## Minimum direct gap among crystals that contain germanium

The aim is to find, among 17 crystals that contain germanium, one with a minimum direct gap of 2.1 eV within 0.2 eV. Candidates are calculated one after the other with SCAN in GPAW. The crystal structures were relaxed beforehand with PBEsol. Each candidate's mean atomic mass is known beforehand and is given here.

```
candidate    structure  mean atomic mass (u)
ZnGeO2          Cmc2_1                 42.50
GeTe               R3m                100.11
HfGeO4            Cmmm                 52.52
Mg2SiGeO6           R3                 24.53
Li4GeO4            P-1                 18.27
Si14GeC          P-42m                 29.86
SiGe7             C2/m                 67.06
Hf3GeO8          P-4m2                 61.34
GeO2            P6_222                 34.88
GeO2              Ima2                 34.88
Si3GeO8            P-4                 23.74
RuGe       zinc blende                 86.85
LiGe2N3         Cmc2_1                 32.37
ZrSi2GeO8          I-4                 29.00
SiGe              P3m1                 50.36
Ge2Se3S             C2                 69.04
Hf2SiGeO8           C2                 48.81
```

The choice is guided by earlier results for crystals that contain germanium, in which a higher mean atomic mass mostly coincides with a smaller minimum direct gap.

The first candidate is Hf2SiGeO8, with a minimum direct gap of 5.1 eV. The value is too high, so we turn to RuGe, whose mean atomic mass is higher at 86.85 u. Its result is 0.3 eV. A linear estimate from the last two results places the target near a mean atomic mass of 72.58 u. The closest remaining candidate is Ge2Se3S, at 69.04 u, with 2.0 eV. With a result inside the tolerance, this is the crystal sought, found after three runs.